At what strain along the line at right angles to a shortest lattice vector under uniaxial stress does the electron affinity of InS (single layer) reach 4.18 eV, within 0.01 eV? We answer this with HSE06+D3(BJ)-ATM calculations in the unnamed code. The geometries were taken from a preceding relaxation with PBEsol. Runs are limited to 0, +0.8, +1.6 and +3.2 %, and no intermediate settings are available.

The initial calculation at 0 % yields 4.14 eV. A value that is too low at the outermost setting leaves only one direction for the search. The next run therefore used +1.6 %, and the value obtained was 4.21 eV.

The last two results define a straight line that meets the target at about +0.91 %. At +0.8 %, the nearest setting available, the value is 4.18 eV. The target value is thus reached within the tolerance, and the search ends at this point.